### Finding the right pressure for a target minimum direct gap in Ba2SiO4 (Pnma)

My question here is simple: what pressure brings the minimum direct gap of Ba2SiO4 (Pnma) to 4.974 eV, give or take 0.010 eV? To find out, I ran LDA calculations in SIESTA 5.4.2. The structures themselves come from an earlier relaxation with PBEsol. Only the following settings could be computed: 0, 2, 4 and 8 GPa.

At 2 GPa, the result is 4.916 eV.

That is too low, and one run does not tell me which way to go, so I tried 4 GPa next. It gives 4.979 eV. Since this is within the tolerance, there was no need for another run.